Pressure as a means of setting the minimum direct gap of CsAu (CsCl type)

For CsAu (CsCl type), we seek the pressure that brings the minimum direct gap to 0.61 eV, allowing a deviation of 0.04 eV. The values come from PySCF calculations with PBE. Geometries were taken from an earlier relaxation with PBEsol. Calculations are available at 0, 1.5, 3 and 4.5 GPa and at no other settings.

Starting at 0 GPa gives a value of 1.22 eV. Too high a value from the first run, made at the end of the available range, leaves only one direction open. The next run therefore uses 1.5 GPa and gives 0.93 eV. According to a straight line through the two most recent results, the target lies at about 3.2 GPa. Since the nearest setting available is 3 GPa, the next run is made there and gives 0.71 eV. That step was in the right direction, though too short. Going on to 4.5 GPa gives 0.52 eV. For the target of 0.61 eV, the search ends without a match. The adjacent settings 3 GPa and 4.5 GPa fall on either side of it, neither within the tolerance. Closest is 4.5 GPa, at 0.52 eV, and a straight line between the two results meets the target near 3.8 GPa.